The aim is to establish, by PBEsol calculations in Quantum ESPRESSO 7.5, the biaxial strain in the (001) plane at which the density of InCuAgIr (Pmmm) equals 13.26 g/cm³ to within 0.01 g/cm³. Runs are limited to -2.25, -1.5, -0.75 and 0 %, and no intermediate settings are available.

The first run, at 0 %, gives 12.97 g/cm³. Because stretching a crystal usually lowers its density, a value that is too low points towards -1.5 %. That setting is run next and yields 13.16 g/cm³. A straight line through the last two runs suggests -2.29 %. The nearest setting that can be used is -2.25 %, giving 13.25 g/cm³. The value falls within tolerance, which concludes the search after three runs.